# A wanted Young's modulus sought among crystals of space group Fmm2

Calculations with PBEsol in VASP are made for one candidate at a time, to find which of 13 crystals of space group Fmm2 has a Young's modulus of 46.1 GPa within 3.0 GPa.

Values of the formation energy, obtained in earlier calculations, are given for each candidate in the following table.

<table>
<tr><th>candidate</th><th>formation energy (eV/atom)</th></tr>
<tr><td>Al2GaInSb2As2</td><td>-0.191</td></tr>
<tr><td>Al2Ga2Sb3As</td><td>-0.162</td></tr>
<tr><td>In2CdSnAs2P2</td><td>-0.137</td></tr>
<tr><td>Mg6SbAs2P</td><td>-0.496</td></tr>
<tr><td>GaCd2AgSe2S2</td><td>-0.521</td></tr>
<tr><td>Si3Ge</td><td>0.113</td></tr>
<tr><td>CsRbPt3S4</td><td>-0.760</td></tr>
<tr><td>Si2GeSn</td><td>0.174</td></tr>
<tr><td>Cs2SnBr3Cl3</td><td>-1.500</td></tr>
<tr><td>MgCu2SiSe2S2</td><td>-0.629</td></tr>
<tr><td>GaAgHg2Se2S2</td><td>-0.318</td></tr>
<tr><td>Na4Mg2Se3S</td><td>-1.057</td></tr>
<tr><td>Al2Ga2SbAs3</td><td>-0.288</td></tr>
</table>

Earlier results for crystals of space group Fmm2 indicate that a higher formation energy mostly comes with a higher Young's modulus, and the candidates are chosen with this in mind.

The search starts with In2CdSnAs2P2, giving 72.2 GPa. As the value is too high, GaCd2AgSe2S2 is calculated next, its formation energy being lower at -0.521 eV/atom. The result is 48.7 GPa. The target value of 46.1 GPa is reached with this crystal, after two runs in total.